The aim was to find the share of Zr replaced by W for which ZrO2 (P2_1/c) has a formation energy of -1.9604 eV/atom, to a tolerance of 0.0900 eV/atom. Calculations were carried out with r2SCAN in VASP 6.6.1. Runs are available at 0, 25, 50, 75 and 100 % and at no other settings.

We began at 25 %, which yielded -3.2259 eV/atom.
With the value too low and only one run available, the direction was uncertain, so a second calculation was carried out at 75 %. It gave -2.2189 eV/atom.
The last step moved in the right direction but not far enough, so the next calculation was made further on, at 100 %. It gave -1.7939 eV/atom.
Although the target of -1.9604 eV/atom is bracketed by the results for 75 % and 100 %, two neighbouring settings, neither lies within the tolerance, so the search stops without a match. The closest result is -1.7939 eV/atom, obtained with 100 %. Interpolating linearly, the target would be reached at roughly 90 %.